Search among crystals that contain gold for a crystal with a given maximum zone-centre phonon frequency without LO shift

Calculations with PET-MAD-S 1.6 in UPET were run on one candidate at a time to find which of 11 crystals that contain gold had a maximum zone-centre phonon frequency without LO shift of 775 cm⁻¹, within 5 cm⁻¹. For each candidate, the mean atomic mass was known beforehand:

| candidate | structure | mean atomic mass (u) |
|---|---|---|
| AuRu | WC type | 149.02 |
| AlAuRu3B7 | Pm | 50.24 |
| RbLiAu2 | P4/mmm | 121.59 |
| Sc2AuSn | F-43m | 101.40 |
| Li2AuSb | F-43m | 83.15 |
| InCuAg2Au | R3m | 118.22 |
| La2Au2GePb | P3m1 | 158.60 |
| Ti3Au | Pm-3n | 85.14 |
| NaYAu5Ir5 | Cmm2 | 171.49 |
| AuPdSnSb | P3m1 | 135.97 |
| Au2HgSnTe2S2 | Fmm2 | 129.07 |

The choice was guided by earlier results for crystals that contain gold: in most of them, a higher mean atomic mass came with a lower maximum zone-centre phonon frequency without LO shift.

The first candidate was InCuAg2Au, with a maximum zone-centre phonon frequency without LO shift of 190 cm⁻¹. The result was below the target, so the next candidate had a lower mean atomic mass. This was AlAuRu3B7 (50.24 u), which gave 776 cm⁻¹. This crystal met the tolerance, and the search ended with it. In total, two runs were made.